### Selecting from films that contain germanium by work function

The aim is to find which of 12 films that contain germanium has a work function of 4.25 eV, to within 0.06 eV. The work function is calculated for one candidate at a time with PBEsol in VASP. The mean nearest-neighbour distance of each candidate, known from earlier calculations, is listed below.

| candidate | crystal structure | film | mean nearest-neighbour distance (Å) |
|---|---|---|---|
| LaPtGe(110) | I4_1md | 4.5 Å | 2.55 |
| LiGe(001) | I4_1/amd | 5.7 Å | 2.73 |
| CoPtSiGe(100) | P2_1 | 14.3 Å | 2.35 |
| Si5Ge3C2(100) | I-4m2 | 5.4 Å | 2.15 |
| Pt2SiGe(100) | Pmma | 9.8 Å | 2.45 |
| GePb2C(11-20) | R3m | 9.9 Å | 2.27 |
| MoSiGe(110) | I4mm | 11.5 Å | 2.57 |
| ScAgGe(10-10) | P-62m | 3.9 Å | 2.66 |
| TiGe2(010) | – | 11 Å, Ge at the surface | 2.59 |
| LiPd2Ge(110) | Heusler | 4.2 Å | 2.59 |
| CoRuSiGe(001) | P2_1 | 9.4 Å | 2.34 |
| RuGeO4(010) | Cmmm | 12.7 Å | 1.88 |

The choice is guided by earlier results for films that contain germanium: in these, the work function is mostly smaller where the mean nearest-neighbour distance is larger. CoRuSiGe(001) is tried first and gives 4.70 eV. The value is above the target. The next candidate has a larger mean nearest-neighbour distance: Pt2SiGe(100), at 2.45 Å, which gives 4.84 eV. Pt2SiGe(100) goes against the expected trend, moving the result away from the target. Other factors besides the mean nearest-neighbour distance must matter. As the result is too high, the search moves to a larger mean nearest-neighbour distance, choosing TiGe2(010) (2.59 Å). This gives 4.62 eV. Since this lies above the target, the next candidate is LiGe(001), with a larger mean nearest-neighbour distance of 2.73 Å. It gives 3.52 eV. The last two results, joined by a straight line, reach the target at a mean nearest-neighbour distance of approximately 2.64 Å. The next candidate is therefore ScAgGe(10-10) (2.66 Å), giving 4.21 eV. That matches the target of 4.25 eV, and the search stops after five runs.